The aim is to find which of 9 crystals of space group C2 has a density of 4.0 g/cm³, within 0.1 g/cm³. The density is calculated with PBE in VASP, one candidate at a time.

Each candidate's mean atomic mass is known beforehand and appears in the following table.

| candidate | mean atomic mass (u) |
|---|---|
| Si3C | 24 |
| In3B5N8 | 32 |
| HfSi2SnO8 | 40 |
| Ga4P3F3 | 43 |
| Au2AsPO8 | 52 |
| Ti2SiO6 | 24 |
| Ti2SnO6 | 34 |
| Mg10AlTl | 40 |
| V2FeAuO7 | 42 |

In earlier results for crystals of space group C2, those with a higher mean atomic mass mostly had a higher density. The search relies on this trend when choosing candidates. The first calculation is made for HfSi2SnO8 and yields 3.2 g/cm³. The result lies below the target, so the search turns to Ga4P3F3, whose mean atomic mass of 43 u is higher. Its calculated value is 4.0 g/cm³. This crystal meets the target of 4.0 g/cm³ within the tolerance, and the search ends after two runs.